The question is which of 11 crystals that contain magnesium has a Debye temperature of 255.19 K, within 20.00 K. I calculate the Debye temperature with LDA in SIESTA, one candidate at a time.

I collected the mean nearest-neighbour distance of the candidates from earlier calculations in the following table.

```
candidate                  mean nearest-neighbour distance (Å)
MgCd2HgTe4 (I-4)                                          2.78
Mg3CdTe3Se (Pmm2)                                         2.68
Mg3Te2Se (I-4m2)                                          2.68
MgSnSeC (R3m)                                             2.25
Mg2ZnCdO4 (R-3m)                                          2.13
Mg3CdTe4 (P-43m)                                          2.77
MgZnSe2 (Pmc2_1)                                          2.47
Mg3Te2Se (P3m1)                                           2.67
RbMgF3 (cubic perovskite)                                 2.16
MgO (rock salt)                                           2.09
MgBeO2 (P3m1)                                             1.71
```

Earlier results for crystals that contain magnesium show that those with a larger mean nearest-neighbour distance mostly have a lower Debye temperature. This relation guides the choice among the candidates. First run: Mg3Te2Se (P3m1), giving 204.11 K. Since the result is below the target, I picked a crystal with a smaller mean nearest-neighbour distance: MgZnSe2, at 2.47 Å. It gives 244.70 K. This crystal meets the criterion, so I stopped after two runs.